The aim is to find the share of Ge replaced by As at which the lattice parameter b of Si2Ge3Pb (Imm2) reaches 12.232 Å, within 0.001 Å. Calculations with PBEsol in the unnamed code are used to answer this. Runs can be performed at 0, 3.7, 6.67 and 16.67 %, and at no settings in between.

A first calculation at 6.67 % returns 12.245 Å. As the result is too high and the direction of change is not yet known, we try 16.67 % next and obtain 12.261 Å. Since the change was in the wrong direction, the next calculation goes to the other side, to 3.7 %, and gives 12.236 Å. From the last two runs, a linear estimate puts the target at about 1.6 %. The closest setting available is 0 %, and there the result is 12.231 Å. This is within the tolerance of the target, so the search ends here.